### Adjusting share of Te replaced by S to reach a target mean nearest-neighbour distance in CdTe (zinc blende)

We want the share of Te replaced by S at which CdTe (zinc blende) has a mean nearest-neighbour distance of 2.574 Å, with a tolerance of 0.010 Å. Each run is a PBE calculation in VASP. Only the following settings can be used in a run: 0, 25, 50, 75 and 100 %.

We start at 75 %. The result is 2.622 Å. This is too high. One run does not show which direction to go, so a second run is made at 50 %. It gives 2.669 Å.

The last step went the wrong way. The next run is on the other side, at 100 %. It gives 2.569 Å. No further runs are needed, because this value is within the tolerance. In total, the search took three runs. Exactly 2.574 Å would lie at about 97.6 %, by interpolation between the runs.